Here the task is to find the pressure that brings the density of LaTe (rock salt) to 7.229 g/cm³, with a tolerance of 0.020 g/cm³. The runs are done with PBEsol in the unnamed code. Runs are possible at 0, 1.5, 3 and 4.5 GPa, and at no other settings.

To start, I take 0 GPa and get 6.782 g/cm³.
Since the value is too low and pressure raises the density, I shift to 1.5 GPa. The result there is 6.939 g/cm³.
If the value changed linearly, the target would be reached at about 4.3 GPa. The closest available setting is 4.5 GPa. It gives 7.224 g/cm³.
The result lies within the tolerance of the target, so I am done after three runs.